Biaxial strain in the (0001) plane required for a target volume per atom in MgTiO3 (R-3)

The aim is to find the biaxial strain in the (0001) plane at which MgTiO3 (R-3) has a volume per atom of 10.204 Å³, to within 0.030 Å³. Calculations were performed with PET-OMAD-S using UPET. Calculations are available only at the following settings: -2, -1, 0, +1 and +2 %.

The run at +1 %, the first of the series, gives 10.326 Å³.

As stretching a crystal usually gives it more volume, and the value obtained so far was too high, the search continued with 0 %. The result was 10.194 Å³.

This value lies within the tolerance of the target, and the search stops after two runs.

For reference, interpolation between the runs gives about +0.08 % for exactly 10.204 Å³.